This entry records the search for a crystal, among 11 crystals of space group P3, with an elastic constant C11 of 370.1 GPa, within 10.0 GPa. The elastic constant C11 is calculated with MACE-MPA-0 in MACE 0.3.16, one candidate at a time.

The volume per atom of each candidate is known from earlier calculations and is listed below.

\begin{tabular}{lr}
\hline
candidate & volume per atom (Å³) \\
\hline
Si9SnC2 & 17.5 \\
Si9Sn2C & 20.5 \\
Ta3Nb2VN6 & 11.1 \\
SrLi2MgAsPO8 & 11.6 \\
Ta2MoN3 & 11.1 \\
Na2SnBiAsS6 & 24.7 \\
Ta2WN3 & 11.0 \\
Na6S5O & 22.7 \\
Hf3Ru3BiAs2 & 17.6 \\
Ta2VN3 & 10.7 \\
Tl2SnBiAsS6 & 27.9 \\
\hline
\end{tabular}

The search is guided by earlier results for crystals of space group P3: in these, a larger volume per atom is mostly accompanied by a lower elastic constant C11.

1. The first candidate is Ta2VN3, whose elastic constant C11 comes out as 412.8 GPa.
2. With the value too high, Ta3Nb2VN6 is chosen next for its larger volume per atom of 11.1 Å³. The calculation returns 373.0 GPa.

This crystal therefore meets the target of 370.1 GPa within the tolerance and is the one sought.